Screening crystals of space group I4/mmm for a given elastic constant C13

Which of 11 crystals of space group I4/mmm has an elastic constant C13 of 170.02 GPa, within 6.00 GPa? We calculate the elastic constant C13 one candidate at a time with SevenNet-0 in SevenNet. The table lists the formation energy for each candidate, taken from earlier calculations.

| candidate | formation energy (eV/atom) |
|---|---|
| Cs2Sn2BrCl5 | -1.50 |
| Ta2CuIr | -0.19 |
| Cs2Sr2BrCl5 | -2.33 |
| La2Cu2PbO6 | -1.95 |
| AlIn4N5 | 0.06 |
| Sr4Sb2O | -1.59 |
| CoNi2Pd | 0.09 |
| Sr4As2O | -1.63 |
| Zr4CrC2N3 | -1.09 |
| Al8Co | -0.10 |
| Sr4Bi2O | -1.49 |

Among crystals of space group I4/mmm, a higher formation energy has mostly gone with a higher elastic constant C13 in earlier results, and the search uses this as a guide. First, Sr4As2O: the result is 25.17 GPa. Too low. The next choice is CoNi2Pd, whose formation energy of 0.09 eV/atom is higher, and its result is 172.96 GPa. With this, the crystal that was looked for is found.